Which of 11 sheets that contain scandium has an ionisation energy of 5.4 eV, within 0.1 eV? The ionisation energy is calculated for one candidate at a time with PBE+D3(BJ) in VASP. The mean nearest-neighbour distance of each candidate is known from earlier calculations and is listed in the table below.

| candidate | form | mean nearest-neighbour distance (Å) |
|---|---|---|
| Sc2Sb2Te3S3 | single layer | 2.6540 |
| ScInS3 | single layer | 2.5099 |
| ScBiS3 | single layer | 2.5452 |
| Sc4Te3Se3 | 2 layers | 2.7063 |
| ScGaS3 | single layer | 2.3367 |
| ScAgP2S6 | single layer | 2.1643 |
| ScCl3 | 4 layers | 2.4917 |
| ScAsS3 | single layer | 2.3880 |
| Sc2Te3 | single layer | 2.8641 |
| Sc2CdSe4 | single layer | 2.5551 |
| ScSbTe3 | single layer | 2.9254 |

Among sheets that contain scandium, a larger mean nearest-neighbour distance has mostly gone together with a lower ionisation energy in earlier results. The search uses this as a guide.

ScCl3 is calculated first, and its ionisation energy is 8.0 eV. The value is too high. We move to a larger mean nearest-neighbour distance and take ScSbTe3 (2.9254 Å), which gives 5.2 eV. From the last two points, a straight line suggests a mean nearest-neighbour distance of about 2.8944 Å. Among those left, Sc2Te3 is closest at 2.8641 Å. Its result is 5.2 eV. Since the value is too low, the next crystal should have a smaller mean nearest-neighbour distance. The choice is Sc4Te3Se3, at 2.7063 Å, and it yields 5.4 eV. The result matches the target of 5.4 eV within the tolerance, and this crystal is the one sought. The search ends after four runs.